# On the choice of share of In replaced by Al that gives SrLiIn3P4 (P-43m) a desired formation energy

For SrLiIn3P4 (P-43m), the aim is to find the share of In replaced by Al at which the formation energy comes to −0.391 eV/atom within 0.007 eV/atom. Calculations with PBEsol, carried out in VASP 6.6.1, settle the matter. Runs are possible at no settings other than 0, 33.3, 66.7 and 100 %, so the question can be answered only to within the spacing of this set.

Starting at 33.3 %, one obtains −0.451 eV/atom. This is too low, and since a single run does not show which way to go, a second run is made at 0 %. It gives −0.393 eV/atom. The result falls within the tolerance of the target, and the search is complete after two runs.